# Volume per atom of CdSe (wurtzite) as a function of share of Cd replaced by Hg

For CdSe (wurtzite), the volume per atom depends on share of Cd replaced by Hg. Which value gives 29.215 Å³, within 0.040 Å³? r2SCAN calculations in the unnamed plane-wave code decide. Each run must use one of the listed settings. These are 0, 25, 50, 75 and 100 %.

Run one is at 100 %. It yields 29.588 Å³. Because the first run sat at the end of the range and came out too high, only one side can be searched. 50 % is tried next. It yields 29.221 Å³. This is within the tolerance. The search ends.